## Selecting crystals of space group Imm2 by Fermi velocity

Which of 15 crystals of space group Imm2 has a Fermi velocity of 1.9 ×10⁵ m/s, within 0.1 ×10⁵ m/s? Candidates are calculated one after another with r2SCAN in the unnamed plane-wave code.

Earlier calculations give the volume per atom of each candidate, as listed below.

```
candidate  volume per atom (Å³)
VMoN2                     9.302
WMoC2                    10.377
VWN2                      9.365
NbWC2                    10.968
HfTi3                    18.631
AlCuAg                   14.319
TiNbMo2                  16.296
Nb2AsP                   16.769
TaWC2                    10.931
PtRu3                    13.925
NbMoN2                   10.453
La3Sc                    34.376
TaWN2                    10.461
WMoN2                    10.134
TaMoN2                   10.430
```

Earlier results for crystals of space group Imm2 show that those with a larger volume per atom mostly have a lower Fermi velocity. This guides the choice among the candidates.

For WMoC2, the first candidate, the calculation gives 5.5 ×10⁵ m/s. With the result too high, HfTi3 is chosen for its larger volume per atom of 18.631 Å³. It returns 3.1 ×10⁵ m/s. Too high a value calls for a larger volume per atom. The candidate La3Sc, with 34.376 Å³, is calculated next and gives 1.9 ×10⁵ m/s. Here the crystal that was looked for is found, and no further candidates are needed.